Calculations with PBEsol in ABINIT 10.8.3 are used to locate the pressure at which the density of AlInCu2O4 (P2/m) reaches 6.069 g/cm³ to within 0.009 g/cm³. Runs are limited to 0, 1.5, 3 and 4.5 GPa, and no intermediate settings are available.

The first run, at 0 GPa, gives 5.900 g/cm³. Physically, pressure raises the density. As the value so far is too low, the next run was made with 3 GPa, which yields 6.017 g/cm³.

A straight line through the last two runs reaches the target at about 4.3 GPa. The nearest available setting is 4.5 GPa, which gives 6.073 g/cm³. This lies within the tolerance, and the search is complete after three runs in total.

For reference, every run discussed so far is summarised below, in the order in which it was made.

| pressure (GPa) | density (g/cm³) |
|---|---|
| 0 | 5.900 |
| 3 | 6.017 |
| 4.5 | 6.073 |